**A search for a given minimum direct gap among crystals of space group R-3m**

We search 9 crystals of space group R-3m for a minimum direct gap of 0.46 eV, within 0.10 eV, using revTPSS calculations in VASP, one candidate after another. Before these calculations, the structures had been relaxed with another method, PBEsol.

Known in advance is the mean atomic mass of each candidate, as listed here:

| candidate | mean atomic mass (u) |
|---|---|
| Na4HgP2 | 51 |
| CsKH2 | 44 |
| CsPd2O3 | 66 |
| CsRbH2 | 55 |
| YAlN2 | 36 |
| CsNaH2 | 39 |
| NaPd2O3 | 47 |
| AgBiS2 | 95 |
| Pb2TeSe | 155 |

Earlier results for crystals of space group R-3m show that those with a higher mean atomic mass mostly have a smaller minimum direct gap, and this guides the choice.

The search begins with CsPd2O3, whose minimum direct gap is 0.80 eV. The result is too high, so the search moves to a higher mean atomic mass. For AgBiS2, with 95 u, the value is 1.19 eV. For AgBiS2, the value moved the wrong way. The mean atomic mass alone does not decide the outcome, so we keep going. Since the result is too high, we pick a crystal with a higher mean atomic mass, namely Pb2TeSe (155 u), and get 0.53 eV. This crystal matches the target of 0.46 eV within the tolerance, so it is the one we were looking for.